Of 14 crystals that contain antimony, we looked for one with a minimum direct gap of 5.63 eV to within 0.20 eV, calculating the minimum direct gap with PBE0@PBE in GPAW for one candidate at a time. All structures had first been relaxed with PBEsol.

The known mean atomic mass of all candidates is given below.

| candidate | mean atomic mass (u) |
|---|---|
| K2TaSbO6 (P4/mmm) | 47.7 |
| Li7SbO6 (R3) | 19.0 |
| BaCaSb4O12 (P-31m) | 47.6 |
| BiSbTe2S (Pm) | 123.6 |
| Na3SbSe4 (I-43m) | 63.3 |
| Rb3Sb (P6_3/mmc) | 94.5 |
| LiBeSb (P4/nmm) | 45.9 |
| Al6Sb3AsP2 (Cm) | 55.3 |
| Ba2AgSb (Heusler) | 126.1 |
| TaAl2SbO8 (Cm) | 40.4 |
| KNa2Sb (Heusler) | 51.7 |
| Na3Sb (P6_3/mmc) | 47.7 |
| Ba2SbCl (R-3m) | 108.0 |
| Ga6SbAs2P3 (Cm) | 65.2 |

Among crystals that contain antimony, earlier results had shown that the minimum direct gap was mostly smaller where the mean atomic mass was higher. We used this to pick candidates.

First, Rb3Sb was calculated and gave 1.42 eV. The result was below the target, so Li7SbO6 came next, at a lower mean atomic mass of 19.0 u. It gave 6.34 eV. A straight line through the last two results put the target at a mean atomic mass of about 29.9 u. Of those left, TaAl2SbO8 came nearest, at 40.4 u, and gave 5.68 eV. This was the crystal being looked for, and the search ended there.